Task: find the biaxial strain in the (110) plane at which the band gap of Al3GaIn2P6 (P-4m2) reaches 1.34 eV, within 0.02 eV. Calculations use PBEsol in VASP 6.6.1. Runs can only be made at the following settings: -3, -2, -1 and 0 %.

Run 1 at 0 %: 1.47 eV. Setting −1 % was chosen next. The first run, at the end of the available range, had given a value above the target, which leaves only settings on one side. The run with −1 % gives 1.38 eV.

Not far enough yet. At −2 %, further along, the value is 1.29 eV. Neither −2 % nor −1 % gives a result within tolerance, although the target of 1.34 eV lies between them and no setting exists in between. The better of the two is −1 %, at 1.38 eV. A linear estimate places the target at approximately −1.4 %.